Sn4Se3S5 (P3m1): choosing the biaxial strain in the (0001) plane to reach a target density

The question here is at which biaxial strain in the (0001) plane the density of Sn4Se3S5 (P3m1) reaches 5.082 g/cm³, within 0.007 g/cm³. We answer it with PET-OMat-S+D3(BJ) calculations in UPET. For this question the available settings are 0, +1, +2 and +3 %. Intermediate values cannot be run.

Our starting point is +1 %, which gives 5.010 g/cm³. The result so far is too low, and stretching a crystal usually lowers its density. On that basis the search continues with 0 %, which returns 5.077 g/cm³. This meets the target of 5.082 g/cm³ within the tolerance, so no further runs are needed.